The band gap of Ga4Se3S (P3m1) as a function of biaxial strain in the (0001) plane

For Ga4Se3S (P3m1), we seek the biaxial strain in the (0001) plane that brings the band gap to 0.59 eV, allowing a deviation of 0.04 eV. The values come from VASP 6.6.1 calculations with PBE+D3(BJ). Calculations are available at -2, -1, 0, +1 and +2 % and at no other settings.

The first run, at 0 %, gives 0.89 eV. The value exceeds the target, but one run alone does not reveal which way the setting should change. A second run at -1 % gives 1.12 eV. A straight line through the last two runs reaches the target at about +1.3 %. The nearest available setting is +1 %, which gives 0.68 eV. The last step went in the right direction but not far enough, so the next run goes further, to +2 %. It gives 0.48 eV. No available setting meets the target of 0.59 eV within the tolerance. It lies between the results for +1 % and +2 %, which are neighbours, and the nearer one is +1 %, giving 0.68 eV. Joining the two results by a straight line gives about +1.5 %.